## Crystals of space group P2 that contain oxygen with a desired formation energy

Using VASP with r2SCAN, we screen 10 crystals of space group P2 that contain oxygen one by one for a formation energy of −3.463 eV/atom within 0.060 eV/atom.

Each candidate's mean nearest-neighbour distance, taken from earlier calculations, is listed in the table.

```
candidate  mean nearest-neighbour distance (Å)
LuScNb2O8                               1.9521
Hf3SnO8                                 2.0303
Ge3SnO8                                 1.8873
SnSiO4                                  1.7125
Y2TaNbO8                                1.9741
WSiGeO6                                 1.6888
LaLuTa2O8                               1.9872
TaAl2BiO8                               1.9063
LuYTaNbO8                               1.9705
YScTaNbO8                               1.9601
```

The choice is guided by earlier results for crystals of space group P2 that contain oxygen: those with a larger mean nearest-neighbour distance mostly have a lower formation energy.

1. Y2TaNbO8 is tried first, with a formation energy of −3.562 eV/atom.
2. This is too low, so a crystal with a smaller mean nearest-neighbour distance follows: YScTaNbO8 (1.9601 Å), giving −3.489 eV/atom.

This crystal is the one sought, and the search ends.